Determination of the biaxial strain in the (0001) plane that yields a target volume per atom in GaP (wurtzite)

The aim is to identify the biaxial strain in the (0001) plane for which GaP (wurtzite) exhibits a volume per atom of 21.2 Å³ within 0.1 Å³. The calculations employ PBE as implemented in VASP. In the present work, only the settings 0, +1, +2 and +3 % were accessible to calculation.

An initial calculation at 0 % yields 20.8 Å³. The current value is too low. As stretching a crystal usually gives it more volume, the appropriate next setting is +2 %, for which the calculation returned 21.5 Å³. A linear estimate from the last two runs gives about +1.1 %. The nearest setting that can be used is +1 %, yielding 21.2 Å³. This value lies within the tolerance, and the search therefore ends after three runs.